At which biaxial strain in the (001) plane does the density of TiAlPt2 (P4/mmm) come to 13.58 g/cm³, within 0.02 g/cm³? Calculations with SCAN in VASP 6.6.1 are used to answer this. Runs can be performed at -3, -2, -1 and 0 %, and at no other setting.

The first run, at 0 %, gives 13.50 g/cm³.

It is known that stretching a crystal usually lowers its density. As the value was too low, the search moved to -1 %, and the result was 13.59 g/cm³.

The result agrees with the target of 13.58 g/cm³ within the tolerance, so no further runs were made.